We determine the share of Na replaced by Zn at which the maximum gap near the Fermi level of Na2SiO3 (Cmc2_1) reaches 3.87 eV to within 0.07 eV, using PBEsol calculations performed with VASP. The set of settings at which runs were possible comprises 0, 8.33, 12.5 and 25 % and no others.

We begin at 25 %, which gives 2.41 eV. A result that is too low at the outermost setting leaves only one direction open. The subsequent run therefore used 8.33 %, for which the value was 3.04 eV.

The change was in the correct direction yet insufficient. Continuing to 0 % yields 3.89 eV. The value thus meets the target of 3.87 eV within the stated tolerance, and the search ends here after three runs. From the interpolated results, exactly 3.87 eV corresponds to a setting of about 0.20 %.